**A wanted maximum gap near the Fermi level within a set of point defects in crystals that contain indium**

Among 12 point defects in crystals that contain indium, we look for a maximum gap near the Fermi level of 1.50 eV, within 0.08 eV. The maximum gap near the Fermi level of each candidate is calculated in turn, with PBE in the unnamed code. Before starting, it helps to look at what is already known. The distance to the site's neighbours of each candidate has been calculated before and is given below.

```
candidate    crystal structure                      defect  mean distance to neighbours (Å)
Al3InO6                     R3  Hg-doped, cell of 40 atoms                             2.26
Ga5In2As2P5                R3m                    16.7% Se                             2.59
GaInHgTe4                  I-4  Ge-doped, cell of 35 atoms                             2.75
ScAl2In3N6                P31m  Mg-doped, cell of 36 atoms                             2.08
GaIn2P3                   Imm2  Sn-doped, cell of 30 atoms                             2.60
Al2GaInAsP3                 Cm  Cd-doped, cell of 48 atoms                             2.56
BaSrIn2O5                   Cc  Pb-doped, cell of 36 atoms                             2.80
Al2GaInO6                   R3                    12.5% Si                             1.85
Al2In2As3P                Fmm2                      25% Hg                             2.64
ScInN2                    R-3m  Zn-doped, cell of 32 atoms                             2.32
Al2In2AsP3                Pmm2  Ge-doped, cell of 32 atoms                             2.49
Sc2GaInO6                   Cm   N-doped, cell of 30 atoms                             1.88
```

The search is guided by a trend seen in earlier results for point defects in crystals that contain indium, where a larger distance to the site's neighbours mostly goes with a smaller maximum gap near the Fermi level. We begin with Ga5In2As2P5 with 16.7% Se, which gives 0.24 eV. We fell short, so next comes Mg-doped ScAl2In3N6, whose distance to the site's neighbours of 2.08 Å is smaller. Its result is 1.46 eV. So this crystal fits the target within the tolerance, and we stop here.